### Picking out one of the crystals of four elements by its minimum direct gap

We are looking for a crystal among 15 crystals of four elements whose minimum direct gap is 1.29 eV to within 0.20 eV. The minimum direct gap is calculated for one candidate after another, using TASK in GPAW. Before these calculations, the structures had been relaxed with another method, LDA.

For each candidate we already know the mean atomic mass, as the following table shows.

\begin{tabular}{lr}
\hline
candidate & mean atomic mass (u) \\
\hline
AlIn2SbAs2 (Imm2) & 88.0 \\
ZrHf2TiSe8 (P-42m) & 94.0 \\
ZrHf2TiS8 (P-42m) & 62.7 \\
ZrHf2TiO8 (P-42m) & 52.0 \\
MgZnGe2O6 (R3) & 33.1 \\
Sr2HfSnO6 (P4/mmm) & 56.8 \\
Sr2HfTiO6 (I4/m) & 49.8 \\
Mg2SiSnN4 (I-4) & 31.4 \\
Sc2GeTe3Se (Imm2) & 89.2 \\
TiSnPb2O6 (P4mm) & 67.7 \\
Sr2HfSnO6 (I4/m) & 56.8 \\
Cd6Te3SeS2 (Cm) & 100.0 \\
Ba2TiSnO6 (P4mm) & 53.7 \\
AlGa2InAs4 (Cm) & 72.6 \\
ZrHf2Ge3O9 (P4/mmm) & 54.0 \\
\hline
\end{tabular}

A useful guide here comes from earlier results for crystals of four elements. In these, a higher mean atomic mass is mostly found together with a smaller minimum direct gap, and we chose candidates accordingly.

Our first choice is ZrHf2Ge3O9, with a calculated minimum direct gap of 2.54 eV. The result is above the target. Following the rule of thumb, we turn to a higher mean atomic mass and try AlGa2InAs4 (72.6 u), which gives 1.84 eV. If the result changes linearly with the mean atomic mass through the last two points, the target lies at about 87.2 u. We therefore take AlIn2SbAs2, whose mean atomic mass of 88.0 u is the closest left, and get 1.19 eV. This crystal is therefore the one we set out to find, with 1.29 eV as the target, and no further candidates needed checking.